# Finding the biaxial strain in the (001) plane that gives Mg3Al4 (C2/m) a chosen density

Which biaxial strain in the (001) plane gives Mg3Al4 (C2/m) a density of 2.312 g/cm³, within 0.004 g/cm³? We find out by calculation with LDA in VASP. Runs are available only at -1, 0, +1 and +2 %.

We begin at 0 %. The result is 2.358 g/cm³.

So far the value is too high. We know that stretching a crystal usually lowers its density. The search therefore moves to +2 %. The result is 2.311 g/cm³.

This falls within the tolerance. No further runs are needed.